### In search of the right strain along [001] under uniaxial stress: the volume per atom of Ta3Nb5N8 (Imm2)

At which strain along [001] under uniaxial stress does the volume per atom of Ta3Nb5N8 (Imm2) reach 10.87 Å³, within 0.01 Å³? Calculations with PBE in VASP 6.6.1 are used to answer this question. Calculations are available only at the following settings: -2.4, -1.2, 0, +1.2 and +2.4 %.

At 0 %, the starting point, the calculation returns 10.74 Å³. It is well established that stretching a crystal usually gives it more volume. As the current result was too low, the setting +1.2 % was the sensible next choice, and it returned 10.80 Å³.

On a linear estimate from the last two runs, the target lies near +2.6 %. The nearest setting on offer is +2.4 %, with a result of 10.87 Å³. That is within the tolerance. The answer is +2.4 %, where the calculation gives 10.87 Å³.